## Finding the biaxial strain in the (11-20) plane that gives Al2AsP (R3m) a wanted mean nearest-neighbour distance

At which biaxial strain in the (11-20) plane does the mean nearest-neighbour distance of Al2AsP (R3m) reach 2.355 Å, within 0.002 Å? To answer this, calculations with PET-OMAD-S+D3(BJ) in UPET 0.3.1 are run at several settings. For this question we are restricted to runs at -3.6, -2.4, -1.2 and 0 %.

We begin at 0 %, where the calculation yields 2.371 Å. The result up to this point is too high. It is known that stretching a crystal usually moves its atoms apart, so the setting has to be shifted accordingly, and with −1.2 % the calculation gives 2.355 Å. That is within the tolerance around the target of 2.355 Å, which brings the search to an end.